Which biaxial strain in the (001) plane gives Co9S8 (Fm-3m) the wanted strain normal to the plane

At which biaxial strain in the (001) plane does the strain normal to the plane of Co9S8 (Fm-3m) come to -0.62 %, within 0.20 %? This was answered with PET-OMAD-S calculations in UPET 0.3.1. Runs were possible only at -2, -1, +1 and +2 %.

A first calculation at -1 % returned 0.89 %. The last value came out too high. As a crystal that is stretched in a plane usually gets thinner across it, the appropriate side was clear, and +2 % produced -1.38 %. A linear estimate from the last two runs put the target near +1.0 %. The run at +1 %, the closest setting available, gave -0.73 %. The tolerance was met at this point, and the search for -0.62 % was complete.